Among 15 crystals that contain zinc, one with a band gap of 1.47 eV is sought. The tolerance is 0.20 eV. Candidates are calculated one after another with r2SCAN in GPAW 26.7.0.

The formation energy of each candidate is known from earlier calculations. The table lists these values.

```
candidate     structure  formation energy (eV/atom)
Mg3Zn4Cd2Se9         Cm                      −1.026
ZnCd2HgSe4         P3m1                      −0.635
Zn3CdTeSe2S          Cm                      −0.753
ZnCuIN              R3m                       0.403
ZnAg2SiH8          P3m1                       0.378
ZnAgH2           P4/mmm                       0.479
RbZn2BBr2O3         R32                      −1.966
ZnBe2H6            C222                      −0.001
Mg2ZnCdS4            Cm                      −1.283
YZn           CsCl type                      −0.409
ZnBeGeSnP4          I-4                      −0.283
Zn2Sn2SbAsP2         P1                      −0.215
ZnCdPb10Te12       C2/m                      −0.443
HgZnTe2          P4/mmm                      −0.124
Sr4MgZnN4          Cmmm                      −0.660
```

Among crystals that contain zinc, a higher formation energy mostly goes with a smaller band gap. The search uses this to pick candidates.

The search starts with Sr4MgZnN4. The result is 0.51 eV.

This is below the target. The next crystal is Mg3Zn4Cd2Se9, whose formation energy of −1.026 eV/atom is lower. It gives 1.88 eV.

The straight line through the last two results points to a formation energy of about −0.916 eV/atom. The next candidate is Zn3CdTeSe2S, at −0.753 eV/atom. Its value is 1.33 eV.

The target of 1.47 eV is reached within the tolerance. This crystal is the answer, found after three runs.